Which thickness of a film with (100) faces gives Al3Sb2P (Imm2) the ionisation energy we want?

Using PBEsol in VASP, I look for the thickness of a film with (100) faces at which the ionisation energy of Al3Sb2P (Imm2) equals 5.189 eV, within 0.008 eV. Keep in mind that the calculations cover just 4.2, 6.3, 8.4 and 10.5 Å. Values in between were not computed.

I start at 4.2 Å and get 5.402 eV.

My first run already used a setting at one end of the range, and its value came out too high. That leaves only settings on one side, so I try 6.3 Å next. It gives 5.187 eV.

Close enough: the search finishes here, after two runs in total.